Finding the biaxial strain in the (0001) plane that gives Ti3Al (P6_3/mmc) a chosen volume per atom

This section finds the biaxial strain in the (0001) plane at which Ti3Al (P6_3/mmc) has a volume per atom of 15.85 Å³, within 0.04 Å³. The runs use PBEsol in GPAW. The calculations cover only the settings -2.25, -1.5, -0.75 and 0 %.

The search starts at -0.75 %. This gives 15.97 Å³. The result so far is too high. Since stretching a crystal usually gives it more volume, the next setting is -1.5 %. It gives 15.79 Å³. Neither -1.5 % nor -0.75 % reaches 15.85 Å³ within the tolerance, though the target lies between their results. These two settings are neighbours, so no setting fits. Of the two, -1.5 % is closer, with 15.79 Å³. A straight line through both results meets the target near -1.25 %.